Out of 13 crystals of space group C2, one with a band gap of 2.636 eV is wanted, within 0.100 eV. The band gap of each candidate is calculated separately, with PBEsol in VASP 6.6.1.

For each candidate, the mean nearest-neighbour distance has been calculated before. These values are collected in the table below.

| candidate | mean nearest-neighbour distance (Å) |
|---|---|
| ScAl2In3N6 | 2.140 |
| Re2N3F3 | 1.857 |
| Si3Ge2SnN8 | 1.772 |
| K2SnPbO3 | 2.295 |
| CaMgZn2Sn2Se8 | 2.509 |
| Ti2FeSeS2 | 2.413 |
| LiAl4Ag3O8 | 1.866 |
| Nb2ZnCdS7 | 2.289 |
| Zr2Zn2Cu3AgSe8 | 2.427 |
| NaLi3H8N4 | 1.311 |
| Mg2Cd3HgTe6 | 2.799 |
| Ti4GeSnO12 | 1.796 |
| CdAu10Sn | 2.846 |

Since earlier results for crystals of space group C2 mostly pair a larger mean nearest-neighbour distance with a smaller band gap, the mean nearest-neighbour distance of each candidate serves as a guide to its band gap.

First, CdAu10Sn is calculated, giving 0.000 eV. Since the value is too low, the next choice is Si3Ge2SnN8, with a smaller mean nearest-neighbour distance of 1.772 Å. The result is 2.287 eV. This is too low, so the next candidate has a smaller mean nearest-neighbour distance: NaLi3H8N4, whose mean nearest-neighbour distance is 1.311 Å. It gives 2.619 eV. That value is close enough to 2.636 eV, so this crystal is the one sought, found after three runs.